**Finding the pressure at which Zn2GeSnN4 (Pc) reaches a wanted band gap**

At which pressure does the band gap of Zn2GeSnN4 (Pc) reach 0.797 eV, within 0.009 eV? We answer this with PBEsol calculations in VASP. All structures had been relaxed with PBE before these calculations. Runs can be performed at 0, 2.5, 5 and 7.5 GPa, but not at any intermediate setting.

The first calculation, at 0 GPa, yields 0.737 eV. A value that is too low at an end setting leaves only one direction open. Moving that way, we try 5 GPa next and find 0.857 eV. Drawing a straight line through the latest two points puts the target near 2.5 GPa. At 2.5 GPa, the closest setting, the result is 0.799 eV. This matches the target of 0.797 eV within the tolerance, so the search ends.

All the runs described above appear in the following table, in the order in which they were made.

| pressure (GPa) | band gap (eV) |
|---|---|
| 0 | 0.737 |
| 5 | 0.857 |
| 2.5 | 0.799 |